Among 11 films with (0001) faces, the aim is to find one with a work function of 4.91 eV, within 0.07 eV. The work function is calculated with PBE in GPAW 26.7.0, one candidate at a time.

The table below lists the mean nearest-neighbour distance for each candidate. These values come from earlier calculations.

```
candidate       crystal structure                     film  mean nearest-neighbour distance (Å)
LuSc(0001)                      –  11 Å, Sc at the surface                               3.2350
LiAg2(0001)                 P-3m1                   13.7 Å                               2.7560
Ni(0001)                      hcp                   10.2 Å                               2.4724
InPb(0001)                      –  12 Å, In at the surface                               3.5096
HfNb2Si6(0001)                  –  13 Å, Hf at the surface                               2.6080
Li5Sn2(0001)                 R-3m                    6.6 Å                               2.7194
CuAg2(0001)                     –  14 Å, Cu at the surface                               2.7626
In3Ag2(0001)                    –  14 Å, Ag at the surface                               3.0190
Ti3Se4(0001)               P6_3/m                    7.1 Å                               2.4773
MoSi2(0001)                P6_222                    8.8 Å                               2.5023
TaSi2(0001)                P6_222                    6.6 Å                               2.6102
```

Earlier work on films with (0001) faces links the mean nearest-neighbour distance to the work function inversely. Where the mean nearest-neighbour distance is larger, the work function mostly falls. This guides the selection.

1. The calculation begins with Li5Sn2(0001) and yields 2.79 eV.
2. The target lies above this value. The next crystal should have a smaller mean nearest-neighbour distance, and Ni(0001), at 2.4724 Å, is chosen. Its result is 5.09 eV.
3. A linear estimate from the last two results places the target near a mean nearest-neighbour distance of 2.4917 Å. The closest remaining candidate is MoSi2(0001), at 2.5023 Å. Its result is 4.17 eV.
4. Since the result is too low, a candidate with a smaller mean nearest-neighbour distance is chosen. Ti3Se4(0001) has a mean nearest-neighbour distance of 2.4773 Å and gives 4.61 eV.

The search ends without a match. The results so far and the rule that guided the search put the mean nearest-neighbour distance of the wanted crystal between 2.4724 Å and 2.4773 Å. None of the untried candidates falls in that range. The closest result was that of Ni(0001), at 5.09 eV.